This search looks for the share of Ti replaced by Sn that brings the lattice parameter a of TiO2 (rutile) to 4.64 Å, within 0.01 Å, using r2SCAN in the unnamed plane-wave code. The settings open to us are limited to 0, 25, 50, 75 and 100 %.

First run at 0 % gives 4.60 Å. First run at an end of the range: too low. Remaining settings all lie on one side, and 25 % is next, with 4.64 Å. Done. At 25 % the result is 4.64 Å, within range of 4.64 Å, after two runs.